We look for the pressure that brings the lattice parameter a of LiTa2AgO6 (Cmmm) to 7.677 Å within 0.010 Å, using PBE in VASP 6.6.1. Runs are possible at 0, 3, 6 and 12 GPa, and at no other setting.

We start at 3 GPa and obtain 7.731 Å.

The current result is too high. We use the fact that pressure usually shortens the lattice parameters and choose 6 GPa as the next setting. This run gives 7.677 Å. With this run the target 7.677 Å is met within the tolerance. The search is complete after two runs.